# Tuning the mean nearest-neighbour distance of TaW3S8 (Cm) by biaxial strain in the (100) plane

Target: mean nearest-neighbour distance of TaW3S8 (Cm) equal to 2.403 Å ± 0.001 Å, varying the biaxial strain in the (100) plane. Method: PBE+D3(BJ), run in VASP. Runs can be performed at -2, -1, 0, +1 and +2 %, and at no other setting.

Starting at −2 %, the result is 2.400 Å.

The current result is too low, and stretching a crystal usually moves its atoms apart. The search therefore moves to −1 %. Result: 2.405 Å.

Between the neighbouring settings −2 % and −1 % the result passes 2.403 Å, yet both results lie outside the tolerance. The best available setting is −1 %, giving 2.405 Å. A linear estimate puts the target at roughly −1.4 %.